## A target density sought across crystals of space group R3m

The question considered is which of 10 crystals of space group R3m reaches a density of 4.7 g/cm³, with a tolerance of 0.2 g/cm³. The density is computed candidate by candidate, with PBEsol in VASP 6.6.1. The following table gives the known mean atomic mass for all candidates.

```
candidate  mean atomic mass (u)
Zn2SeS                    60.45
Na4ZnAsP                  37.61
Si3Sn                     50.74
LiAgCl2                   46.43
HfNb3WC5                  70.11
AuBiAsCl                 129.08
Si3Ge7                    59.27
Al2In5Sb7                105.74
GeSn3Te4                 117.39
InB4Sb5                   76.69
```

The choice of candidate is guided by earlier results for crystals of space group R3m: where the mean atomic mass is higher, the density is mostly higher as well. Al2In5Sb7 is taken first. Its density comes out as 5.3 g/cm³. The value is above the target. Next comes a crystal with a lower mean atomic mass: InB4Sb5, at 76.69 u. Its result is 6.1 g/cm³. The result for InB4Sb5 does not follow the rule of thumb and lies further from the target. The mean atomic mass alone is thus an incomplete guide. As the result exceeds the target, the next candidate should have a lower mean atomic mass. Si3Ge7, with 59.27 u, yields 4.4 g/cm³. A linear estimate from the last two results places the target near a mean atomic mass of 62.34 u. The closest remaining candidate is Zn2SeS, at 60.45 u, which yields 4.8 g/cm³. With this result the target of 4.7 g/cm³ is met within the tolerance, and this crystal is therefore the answer.